Calculations with PBEsol in VASP 6.6.1 are used to find the biaxial strain in the (110) plane for which Tl2Te5 (I4/m) attains a strain normal to the plane of 0.3 %, to within 0.1 %. The settings considered here are restricted to -1.6, -0.8, +0.8 and +1.6 %.

A first calculation at +1.6 % gives -0.7 %. It is known that a crystal that is stretched in a plane usually gets thinner across it. With the current value too low, the calculation was therefore repeated at -0.8 %, which yielded 0.3 %. With this value, the target of 0.3 % is met within the tolerance, so the search was ended after two runs.